We seek, among 14 films that contain niobium, a crystal with an ionisation energy of 5.93 eV to within 0.20 eV. Each candidate is calculated in turn with PBE, using VASP. The band gap of each candidate is already known from earlier calculations and is listed in the following table.

| candidate | crystal structure | film | band gap (eV) |
|---|---|---|---|
| NbBiO4(010) | P2/c | 5.7 Å | 2.9 |
| LuNbO4(001) | P2/c | 5.2 Å | 3.9 |
| LiNbO2(11-20) | P6_3/mmc | 7.3 Å | 0.4 |
| Ba2LaNbO6(010) | C2/m | 12.3 Å | 2.5 |
| Nb2S5(100) | C2 | 7.8 Å | 1.0 |
| LiNbO3(10-11) | R-3 | 13.0 Å | 3.7 |
| NaNbO3(10-11) | R-3 | 4.5 Å | 3.9 |
| LaNbSi2O8(100) | I-4m2 | 7.0 Å | 2.5 |
| Li2NbSbO6(11-20) | R-3 | 7.8 Å | 2.0 |
| NbVO5(010) | Cm | 7.5 Å | 2.0 |
| NbBO4(110) | I4_1/amd | 8.9 Å | 2.7 |
| NbN(110) | I4_1md | 5.1 Å | 0.2 |
| Ta2Nb3N5(100) | C2 | 5.2 Å | 0.1 |
| NbGaO4(100) | Cmmm | 13.1 Å | 1.2 |

In earlier results for films that contain niobium, the band gap and the ionisation energy have mostly risen together, so that a larger band gap points to a higher ionisation energy. This serves as a guide for the search.

The first candidate is NbBO4(110), whose ionisation energy comes out as 7.87 eV.

The value is above the target, and the next candidate is therefore NbGaO4(100), whose band gap of 1.2 eV is smaller. Its result is 7.25 eV.

Being too high, this points towards a smaller band gap. The candidate NbN(110), with a band gap of 0.2 eV, gives 3.00 eV.

Joining the last two results by a straight line suggests a band gap of about 0.9 eV for the target. Among the crystals not yet calculated, Nb2S5(100), with 1.0 eV, lies nearest, and its result is 6.35 eV.

As the last result is too high, we move to LiNbO2(11-20), whose band gap is smaller at 0.4 eV, and obtain 3.06 eV.

The search ends after five runs without a crystal that meets the requirement. Both the values obtained and the guiding rule indicate that a band gap between 0.4 eV and 1.0 eV would be needed, yet no untried candidate has a band gap in that range. Of the crystals examined, Nb2S5(100) came nearest, with 6.35 eV.